Tuning the ionisation energy of Si3Ge (P3m1) by thickness of a hydrogen-capped film with (11-20) faces

To establish the thickness of a hydrogen-capped film with (11-20) faces that gives Si3Ge (P3m1) an ionisation energy of 6.39 eV, within 0.05 eV, a series of PBE0@PBE calculations is run in GPAW. The underlying structures are those obtained from an earlier relaxation with LDA. Calculations are available only at 3.8, 5.8, 7.7 and 9.6 Å.

A first calculation at 5.8 Å yields 5.89 eV.

The value is lower than the target. To establish which way to proceed, a second calculation is performed at 3.8 Å, which yields 6.37 eV. This is within the tolerance of the target, and the search ends here.